The share of Gd replaced by Y is adjusted until the volume per atom of Gd2CuO4 (I4/mmm) lies within 0.02 Å³ of 12.68 Å³. Each run uses r2SCAN as implemented in the unnamed plane-wave code. The calculations are available only at the following settings: 0, 25, 50, 75 and 100 %.

The initial setting is 75 %. It gives 12.40 Å³. Since the value is too low and one run gives no direction, the next run is at 50 %. It yields 12.52 Å³.

A linear estimate from the last two results points to about 17 %. The run at 25 %, the closest available setting, gives 12.64 Å³. A larger step in the same direction is needed. The run at 0 % gives 12.75 Å³. The search ends without a setting that meets the target. The results for the neighbouring settings 0 % and 25 % enclose the target of 12.68 Å³. Both lie outside the tolerance. The better of the two is 25 %, which gives 12.64 Å³. Interpolating linearly between them gives about 16 % for the target.